# Looking through crystals of space group R-3m for the right density

Which of these 10 crystals of space group R-3m has a density of 10.42 g/cm³, within 0.20 g/cm³? I calculated the density one candidate at a time with PBE in VASP 6.6.1.

Here is the known mean atomic mass for every candidate:

| candidate | mean atomic mass (u) |
|---|---|
| PdB3 | 35 |
| PtTeSe3 | 112 |
| K2IBr | 71 |
| Hf2TaO3 | 98 |
| Be3Cd2S | 47 |
| ZrH | 46 |
| Sc4Al | 41 |
| Zr2NbN3 | 53 |
| Si2F3 | 23 |
| SnC2 | 48 |

The choice leans on earlier results for crystals of space group R-3m, where a higher mean atomic mass has mostly meant a higher density.

First candidate: Zr2NbN3. Its density comes out at 6.37 g/cm³.

That's too low, so next is a crystal with a higher mean atomic mass: Hf2TaO3, at 98 u. It gives 10.47 g/cm³.

So this crystal is the one, and no further candidates need checking.